Screening films that contain indium by work function

Here the task is to find, among 8 films that contain indium, a crystal with a work function of 4.6 eV, within 0.1 eV. The work function is calculated in Quantum ESPRESSO 7.5 with PBEsol, candidate by candidate. The table below lists the mean nearest-neighbour distance of each candidate, taken from calculations made earlier.

| candidate | crystal structure | film | mean nearest-neighbour distance (Å) |
|---|---|---|---|
| In2AsP(11-20) | R-3m | 9.8 Å | 2.6865 |
| AlIn4N5(110) | C2/m | 12.1 Å | 2.1217 |
| In2Ni3Au(100) | I4mm | 3.9 Å | 2.4483 |
| Al2In(0001) | – | 8 Å, Al at the surface | 3.0436 |
| InCuF4(100) | C2/m | 6.9 Å | 2.0101 |
| SrAl2InSb(11-20) | P3m1 | 6.8 Å | 2.8782 |
| In2Au(110) | antifluorite | 6.9 Å | 2.8147 |
| ScIn3(111) | Cu3Au type | 12.9 Å | 3.0720 |

The choice of candidates rests on earlier results for films that contain indium: in these, a larger mean nearest-neighbour distance usually comes with a smaller work function. First, ScIn3(111) is calculated. Its work function comes out as 4.1 eV. To raise the value, a crystal with a smaller mean nearest-neighbour distance is needed. In2AsP(11-20), with 2.6865 Å, gives 4.6 eV. The result agrees with 4.6 eV within the tolerance, which identifies this crystal as the one sought.